### Finding the right electron affinity among single layers

Our candidates are 11 single layers. The goal is an electron affinity of 3.569 eV, within 0.060 eV. Each calculation uses r2SCAN+rVV10 in VASP and covers one crystal. We did not relax the structures with the same method. That step was done with PBEsol. We already know the band gap of each candidate from earlier calculations:

```json
[
  {"candidate": "InS", "band gap (eV)": 2.361},
  {"candidate": "ZrSnS4", "band gap (eV)": 1.663},
  {"candidate": "BiSbSe3", "band gap (eV)": 0.861},
  {"candidate": "CdI2", "band gap (eV)": 2.937},
  {"candidate": "HfSe2", "band gap (eV)": 0.830},
  {"candidate": "BiSbN2F2", "band gap (eV)": 2.192},
  {"candidate": "Bi4Se3S3", "band gap (eV)": 1.292},
  {"candidate": "TaNbSe2S2I4", "band gap (eV)": 1.607},
  {"candidate": "ZrHfS4", "band gap (eV)": 1.429},
  {"candidate": "ZrSe2", "band gap (eV)": 0.681},
  {"candidate": "CdBr2", "band gap (eV)": 4.029}
]
```

Earlier results for single layers link the two properties the opposite way: a larger band gap mostly comes with a smaller electron affinity. This holds for single layers, and we use it to guide the choice.

First candidate: TaNbSe2S2I4. Its electron affinity is 3.698 eV. Too high. The next candidate should have a larger band gap. We choose ZrSnS4, whose band gap is 1.663 eV, and get 5.239 eV. The result for ZrSnS4 moved away from the target. That goes against the rule of thumb. So the band gap is not all that counts. The search goes on. We are above the target. So we look for a larger band gap. CdBr2, at 4.029 eV, gives 3.534 eV. The search is over after three runs: this crystal is the one we were looking for.